Here we're looking for the biaxial strain in the (0001) plane that gives Mo4Se3S5 (P3m1) a density of 6.082 g/cm³, within 0.020 g/cm³. The calculations are done with PBE+D3(BJ) in VASP 6.6.1. We can only run it at -2.4, -1.2, 0, +1.2 and +2.4 %, so those are the settings to pick from.

The first run, at 0 %, gives 5.952 g/cm³.

The value so far is too low, and we know that stretching a crystal usually lowers its density. That points us to −2.4 %, which gives 6.192 g/cm³.

A straight line through the last two runs hits the target at about −1.3 %. The nearest setting we can use is −1.2 %, which gives 6.070 g/cm³.

This is close enough to 6.082 g/cm³, within the tolerance, so the search is done after three runs.